The pressure required for a prescribed lattice parameter a in TaSO (Cmmm)

At which pressure does TaSO (Cmmm) attain a lattice parameter a of 6.732 Å within 0.005 Å? I address this question with PBE in VASP. Only the settings 0, 2, 4, 6 and 8 GPa could be computed, so the answer has to be chosen from among them.

The initial run at 0 GPa gives a value of 6.793 Å.

At this point my result was too high. It is known that pressure usually shortens the lattice parameters, so the next setting I chose was 2 GPa, and it yielded 6.763 Å.

The last two runs, joined by a straight line, put the target at roughly 4.1 GPa. At 4 GPa, the nearest available setting, I find 6.735 Å.

This is close enough to 6.732 Å to meet the tolerance, and I stopped there.